## GeO2 (rutile): which pressure gave the band gap we were after

We wanted to find the pressure at which GeO2 (rutile) had a band gap of 2.062 eV, give or take 0.040 eV. For that we ran PBEsol in the unnamed code. Only the settings 0, 5, 10 and 15 GPa are admissible for the calculations.

At 0 GPa, the starting point, the calculation gave 1.566 eV. That first run, at the outermost setting, gave a value that was too low. Nothing lay past it, so we went the other way to 5 GPa, and the result was 1.817 eV. We drew a straight line through the last two points, which hit the target near 9.9 GPa. We ran at 10 GPa, the closest setting we had, and got 2.058 eV. So we had hit the target within the tolerance and stopped.

The table below lists every run described above, in the order they were made.

```
pressure (GPa),band gap (eV)
0,1.566
5,1.817
10,2.058
```